Finding the pressure at which HfWO5 (I4mm) reaches a wanted mean nearest-neighbour distance

Here I determine the pressure at which HfWO5 (I4mm) reaches a mean nearest-neighbour distance of 1.8433 Å, within 0.0030 Å, by calculation with PET-OMAD-S in UPET. For the calculations, I am limited to 0, 4, 8 and 12 GPa.

My first calculation is at 0 GPa, and the result is 1.8667 Å. So far the value is too high. From physics, pressure usually brings the atoms closer together. I therefore continue with 4 GPa, and the result is 1.8513 Å. The last step went the right way but not far enough, so I go on to 12 GPa. It gives 1.8252 Å. The straight line through the last two runs crosses the target at about 6.5 GPa. I therefore calculate at 8 GPa, the nearest setting, which yields 1.8372 Å. The target of 1.8433 Å lies between the results for 4 GPa and 8 GPa, which are neighbouring settings, but neither result is within the tolerance. The closest is 8 GPa, with 1.8372 Å. A straight line between the two results reaches the target at about 6.3 GPa.